## Screening of crystals of space group P-43m that contain tellurium for a prescribed shear modulus

The shear modulus is calculated with PBEsol in VASP for one candidate at a time, until one of 16 crystals of space group P-43m that contain tellurium gives 19.8 GPa within 0.9 GPa. The table below lists the mean nearest-neighbour distance of every candidate, as obtained in earlier calculations.

```
candidate   mean nearest-neighbour distance (Å)
Zn4TeSe3                                 2.4763
Zn3HgTe4                                 2.6589
Zn4TeS3                                  2.3785
Mg3CdTe4                                 2.7906
NaLiZn3Te4                               2.6770
Na3CaYTe4                                2.9945
Cd4TeS3                                  2.5756
MgMn3Te4                                 2.7208
Li3NbTe4                                 2.6703
RbK3Na4Te4                               3.3474
Mg3HgTe4                                 2.7913
MgHg3Te4                                 2.8050
MgCd3Te4                                 2.7961
MgBe3Te4                                 2.5018
Be3CdTe4                                 2.5046
Zn4Te3Se                                 2.5354
```

The choice is guided by a trend seen in earlier results for crystals of space group P-43m that contain tellurium: as the mean nearest-neighbour distance rises, the shear modulus mostly falls.

First, RbK3Na4Te4 is calculated. Its shear modulus is 5.4 GPa.

Too low. A smaller mean nearest-neighbour distance is chosen next, that of Na3CaYTe4 (2.9945 Å), which yields 6.0 GPa.

This is too low, so a crystal with a smaller mean nearest-neighbour distance is taken next: Zn3HgTe4, with 2.6589 Å. It gives 20.4 GPa.

With three runs made in total, this crystal is identified as the one sought.